**Picking a crystal from crystals that contain lanthanum by its longitudinal speed of sound**

Among 15 crystals that contain lanthanum, the search looks for one whose longitudinal speed of sound comes to 4.2 km/s, give or take 0.1 km/s, calculating candidates one by one with PET-OMAD-S in UPET.

Earlier calculations already provide the mean nearest-neighbour distance of each candidate, listed in the table below.

```
candidate	structure	mean nearest-neighbour distance (Å)
La2Al2Au6SiSn	C2/m	2.7396
LaAgSb2	P4/nmm	3.0245
La4AsP3	Pm-3m	3.0192
LaRu2Si2	I4/mmm	2.5461
LaHfN2	R-3m	2.3398
LaY3	Cu3Au type	3.5603
LaLu4Sc3S12	Pm	2.5847
La2WO6	Ccce	2.0604
La2SeS	P4/mmm	2.9540
LaZnGaPt	R3m	2.6884
LaCu2Si2	Fmmm	2.5484
La2ZnAgSb4	P-4m2	3.0135
LaYPt4Si4	Cmmm	2.5735
SrLa	P4/mmm	3.7367
LaSi	Pnma	2.8037
```

Among crystals that contain lanthanum, the mean nearest-neighbour distance and the longitudinal speed of sound tend to move in opposite directions in earlier results, so a larger mean nearest-neighbour distance points to a lower longitudinal speed of sound. This helps decide where to look.

The search starts with La2SeS, which gives 3.7 km/s.

Being too low, the result points towards a smaller mean nearest-neighbour distance, so LaZnGaPt is tried next. Its mean nearest-neighbour distance is 2.6884 Å, and it yields 3.5 km/s.

With LaZnGaPt, the value went the wrong way, which shows that the mean nearest-neighbour distance is not the only thing that matters. Even so, the search carries on. Being too low, the result points towards a smaller mean nearest-neighbour distance, so LaHfN2 is tried next. Its mean nearest-neighbour distance is 2.3398 Å, and it yields 5.4 km/s.

A linear estimate places the target at a mean nearest-neighbour distance of around 2.5600 Å, so the next candidate is LaCu2Si2, whose mean nearest-neighbour distance is 2.5484 Å. It gives 5.4 km/s.

The value lies above the target. A larger mean nearest-neighbour distance is needed, and LaLu4Sc3S12, with 2.5847 Å, gives 4.2 km/s.

With that, the target of 4.2 km/s is met within the tolerance, and the search has found its crystal after five runs.